Calculations with PBEsol in Quantum ESPRESSO 7.5 seek the thickness of a film with (100) faces at which the minimum direct gap of Al4N3F3 (C2) equals 1.72 eV, within 0.03 eV. Calculations are available only at 4.1, 8.1, 12.2 and 16.2 Å.

A first calculation at 12.2 Å yields 1.67 eV.

The result is too low. A second run at 16.2 Å shows the direction. It gives 1.74 eV.

This is within the tolerance, and the search ended.